Which pressure gives KLaS2 (R-3m) a band gap of 2.48 eV, within 0.01 eV? We find out by calculation with PBEsol in VASP 6.6.1. Only the settings 0, 1.5, 3 and 4.5 GPa are open to us.

The search starts at 0 GPa, which gives 2.54 eV. The search starts at the edge of the range of settings. That first value is already too high. So every remaining candidate lies on one side. Next comes 1.5 GPa. The result is 2.47 eV. The result is close enough to 2.48 eV. The search is complete after two runs.